Calculations with PBE in GPAW tell us at which biaxial strain in the (001) plane the band gap of AlCuSe2 (I-42d) equals 0.722 eV within 0.010 eV. Only the settings -1.5, 0, +1.5 and +3 % are available for a run, and the search stays within them.

We start at 0 % and obtain 0.845 eV. This is too high, and a single run does not show which way to go. A second run at +1.5 % gives 0.778 eV. A straight line through the last two runs reaches the target at about +2.8 %. The nearest available setting is +3 %, and it gives 0.718 eV. This lies within the tolerance, so the search stops after three runs.

We now gather the runs described so far into one table, keeping the order in which they are carried out.

```
strain (%)	band gap (eV)
0	0.845
1.5	0.778
3	0.718
```